The question here is which strain along [0001] under uniaxial stress sets the volume per atom of InAlN2 (P3m1) to 13.331 Å³, within 0.007 Å³, and we answer it with SevenNet-l3i5 calculations in SevenNet. The available settings are -1, -0.5, 0, +0.5 and +1 %, and no others.

The first run, at -1 %, gives 13.228 Å³. The current result is too low. It is known that stretching a crystal usually gives it more volume. The search accordingly steps to 0 %, where the value becomes 13.298 Å³.

A straight line through the last two runs reaches the target at about +0.47 %. The nearest available setting is +0.5 %, and it gives 13.334 Å³. This lies within the tolerance of the target, so the search ends.